Screening of crystals that contain aluminium for a specified Young's modulus

The question is which of 14 crystals that contain aluminium has a Young's modulus of 91 GPa, within 10 GPa. The Young's modulus is calculated with PET-OMat-S+D3(BJ) in UPET, one candidate at a time. The formation energy of each candidate is known from earlier calculations and is listed in the following table.

```
candidate,formation energy (eV/atom)
LiAl5S8 (F-43m),-1.26
Sc2Al2GaInN6 (Cm),-1.16
Al3Ga3AsP5 (P3m1),-0.45
AlIn3Sb2P2 (Amm2),-0.10
ScAl2Ga2N5 (P-1),-1.02
Al2In4Se3S3 (Cm),-0.59
Sc2AlIn2N5 (R3m),-1.01
AlGaInSbAs2 (Pm),-0.17
MgAlSe2I (P2/m),-0.76
AlGaIn2Sb4 (P-4m2),-0.04
Al4SbAs3 (P-43m),-0.30
Al3GaTe2Se2 (P3m1),-0.45
ScAl2Ga2N5 (P1),-1.01
Sc3AlIn2N6 (P2/m),-1.16
```

Among crystals that contain aluminium, a higher formation energy has in earlier results mostly gone with a lower Young's modulus, which served as a guide in choosing the next candidate.

The search begins with Sc3AlIn2N6, which gives 325 GPa.

The value being too high, the search turns to Al4SbAs3, which has a higher formation energy (-0.30 eV/atom). Its calculated value is 89 GPa.

The calculation for Al4SbAs3 yields 89 GPa, in agreement with the target of 91 GPa.